This memo describes a search for the strain along [111] under uniaxial stress at which SiC (zinc blende) has a longitudinal speed of sound of 11.88 km/s, within 0.02 km/s. Each run is a calculation with PBEsol in Quantum ESPRESSO 7.5. Only the settings 0, +1.5, +3 and +4.5 % can be used for the calculations.

The first run, at +4.5 %, gives 11.73 km/s. The starting setting sat at the edge of what is available, and the value it produced is too low. That leaves only settings on one side. Running +1.5 % next gives 11.99 km/s. A linear estimate from the last two runs puts the target at about +2.8 %. We run the nearest available setting, +3 %, and get 11.87 km/s. This is within the tolerance, so the search ends here after three runs.